For ScAs (rock salt), the share of As replaced by P is varied until the heat capacity at 300 K comes to 22.88 J/(K·mol of atoms) within 0.04 J/(K·mol of atoms). Method: PET-OMAD-S, program: UPET 0.3.1. No settings other than 0, 25, 50, 75 and 100 % can be run.

Starting at 100 %, a value of 22.42 J/(K·mol of atoms) is found. 75 % was chosen next, because the first run, made at one end of the range, had given a value that was too low and left settings on only one side. It gave 22.79 J/(K·mol of atoms). Since the last step fell short, the setting is moved on to 50 %, which gives 23.01 J/(K·mol of atoms). The target of 22.88 J/(K·mol of atoms) is bracketed by the results for 50 % and 75 %, and these settings are neighbours, but both results are outside the tolerance. The search therefore ends without a setting. The closest result is 22.79 J/(K·mol of atoms), obtained with 75 %. A straight line between the two results gives about 65 %.